We sought the number of layers at which the minimum direct gap of SnSe2 (CdI2 type) reaches 0.980 eV, within 0.005 eV, using PBE calculations in GPAW. Before these calculations, the structures were relaxed with PBE+D3(BJ), which is a different method. The calculations are limited to 1, 2, 3 and 4 layers.

At 2 layers, the first calculation gave 0.993 eV. Since one run alone gives no direction and the value was too high, a second run followed at 1 layer. It yielded 1.193 eV. The last run moved away from the target, so we went to the opposite side, at 3 layers. This gave 0.981 eV. This meets the tolerance. In total, the search required three runs.